Finding the strain along [1-100] under uniaxial stress that gives HfSiC2 (P3m1) the wanted minimum direct gap

At which strain along [1-100] under uniaxial stress does the minimum direct gap of HfSiC2 (P3m1) reach 1.62 eV, within 0.02 eV? To answer this, we ran PBEsol calculations in VASP. The available runs cover 0, +1, +2 and +3 %, and nothing in between or beyond.

A first calculation at 0 % comes out at 1.32 eV. At the end of the range, the first run gave a value that is too low. That leaves settings on one side only. Next is +2 %, which gives 1.54 eV.

Drawing a straight line through the last two results puts the target near +2.7 %. The nearest setting we can use is +3 %, with a result of 1.63 eV. That counts as a match for the target, and the search ends here after three runs.